Out of 14 crystals of space group P3m1, I looked for one with a minimum direct gap of 1.0 eV, within 0.1 eV. Each candidate was calculated in turn using LDA (VWN) in FLEUR MaX-R8.1. All structures had first been relaxed with r2SCAN, and these relaxed structures were then used for the calculations. The table below gives the mean atomic mass of every candidate, which was known beforehand.

```
candidate   mean atomic mass (u)
Al5InN6                       28
NaAgCl2                       50
CaZn2O3                       36
Zn2Cd2SeS3                    66
MgZn2O3                       34
GaAlN2                        31
BeCd2Se3                      78
Al2BAs3                       48
InAlN2                        42
HfSiC2                        58
NaAgBr2                       73
MgCd2Se3                      81
Cd2HgS3                       87
InAlSb2                       96
```

Earlier results for crystals of space group P3m1 show that those with a higher mean atomic mass mostly have a smaller minimum direct gap, and this was used to guide the choice of candidates. The calculation for HfSiC2, the first candidate, gives 1.3 eV. As this is too high, a crystal with a higher mean atomic mass was needed, and Zn2Cd2SeS3, at 66 u, gives 0.9 eV. Since this is within the tolerance, the search ended here with the crystal that was being looked for, having needed two runs.